Which of 12 crystals that contain boron has a minimum optical phonon frequency of 78.3 cm⁻¹, within 5.0 cm⁻¹? Candidates are calculated one by one with PET-OMAD-S in UPET.

For each candidate, bulk modulus is already known from earlier calculations:

```json
[
  {"candidate": "Ga3InB2Sb6", "structure": "P3m1", "bulk modulus (GPa)": 56.71},
  {"candidate": "LaRh3B", "structure": "Pm-3m", "bulk modulus (GPa)": 162.46},
  {"candidate": "B3P2N", "structure": "P3m1", "bulk modulus (GPa)": 198.16},
  {"candidate": "ScNbB4", "structure": "P6/mmm", "bulk modulus (GPa)": 214.80},
  {"candidate": "BaBC7", "structure": "Amm2", "bulk modulus (GPa)": 126.44},
  {"candidate": "SrTiB4C4", "structure": "P4/m", "bulk modulus (GPa)": 166.13},
  {"candidate": "B5SbAs2P2", "structure": "R3m", "bulk modulus (GPa)": 135.51},
  {"candidate": "Al3Ga2BN6", "structure": "P3m1", "bulk modulus (GPa)": 203.69},
  {"candidate": "In2BSb2P", "structure": "I-4m2", "bulk modulus (GPa)": 62.25},
  {"candidate": "Ta3B2", "structure": "P4/mbm", "bulk modulus (GPa)": 247.41},
  {"candidate": "Al2InB3N6", "structure": "P3m1", "bulk modulus (GPa)": 224.31},
  {"candidate": "V3B2C", "structure": "Amm2", "bulk modulus (GPa)": 244.57}
]
```

Guide for the selection: in earlier results for crystals that contain boron, bulk moduli and minimum optical phonon frequencies mostly rise together.

First candidate: V3B2C. Minimum optical phonon frequency: 172.3 cm⁻¹. The result is above target, so B5SbAs2P2, with a lower bulk modulus of 135.51 GPa, is next. It gives 75.4 cm⁻¹. Target met. This crystal ends the search after two runs.